The band gap is to be calculated, candidate by candidate, for 12 crystals that contain aluminium until one matches 4.23 eV within 0.10 eV. All runs use G0W0@PBE in VASP 6.6.1. The structures used here were obtained from an earlier relaxation with PBEsol.

The following table gives the known mean atomic mass of every candidate.

| candidate | structure | mean atomic mass (u) |
|---|---|---|
| AlInCO | P6_3mc | 42.5 |
| Al2GaInSb4 | I-42m | 90.7 |
| Al2Ga2SbAs3 | Fmm2 | 67.5 |
| AlGaIn2S6 | Cm | 51.9 |
| ScAl2GaN4 | P-42m | 28.1 |
| Al4Sb3As | P-43m | 68.5 |
| AlGa2InAs2P2 | Pm | 61.6 |
| AlInO3 | Cm | 38.0 |
| RbAlO2 | Fd-3m | 36.1 |
| YAl2N3 | Cmc2_1 | 30.8 |
| ScAl2GaN4 | I-4 | 28.1 |
| InAlN2 | Pmn2_1 | 42.5 |

Prior data on crystals that contain aluminium link a higher mean atomic mass with a smaller band gap in most cases. This relation directs the search.

1. We start with YAl2N3, which gives 3.51 eV.
2. To raise the result, the search moves to a lower mean atomic mass with ScAl2GaN4 (P-42m) (28.1 u), which gives 4.20 eV.

This is the crystal sought, and the search ends after two runs.